Aim: among 9 crystals of space group Cm, find one with a transverse speed of sound of 2.4 km/s, within 0.1 km/s. Candidates are calculated one by one with Stillinger-Weber in LAMMPS.

Values of volume per atom for the candidates come from earlier calculations and are given below.

\begin{tabular}{lr}
\hline
candidate & volume per atom (Å³) \\
\hline
ZnCdHgS3 & 23.106 \\
ZnHg2SeS2 & 24.229 \\
ZnCdHgSe3 & 26.081 \\
ZnCd5SeS5 & 24.427 \\
ZnHg3Te2SeS & 28.384 \\
Zn2CdTe2Se & 28.052 \\
ZnCd4Se5 & 26.628 \\
ZnCdHgTe3 & 31.903 \\
Zn2CdHgS4 & 22.240 \\
\hline
\end{tabular}

Earlier results suggest a rule for crystals of space group Cm. Those with a larger volume per atom mostly show a lower transverse speed of sound, and the next candidate is picked accordingly.

1. First candidate: ZnCdHgS3. It gives 2.2 km/s.
2. Too low. The next candidate should have a smaller volume per atom, so Zn2CdHgS4 (22.240 Å³) is tried. It gives 2.5 km/s.

This crystal is the one sought. The search is complete after two runs.